### Tuning the density of K (bcc) by share of K replaced by Li

Goal: find the share of K replaced by Li that brings the density of K (bcc) to 0.770 g/cm³ within 0.020 g/cm³, using PBEsol calculations in Quantum ESPRESSO. Only the following settings can be run: 0, 25, 50, 75 and 100 %.

The first run, at 0 %, gives 0.953 g/cm³. The first run was at the end of the setting range, and its value was too high. With only one direction left, I moved to 25 %, which gave 0.946 g/cm³. The direction was right, but the step was too short. The next run is at 50 %, with 0.869 g/cm³. A linear estimate from the last two points puts the target near 82 %. I ran the closest setting, 75 %, and got 0.783 g/cm³. This is close enough to the target of 0.770 g/cm³, and the search ends after four runs.

All runs from the steps above appear below in chronological order.

| share replaced (%) | density (g/cm³) |
|---|---|
| 0 | 0.953 |
| 25 | 0.946 |
| 50 | 0.869 |
| 75 | 0.783 |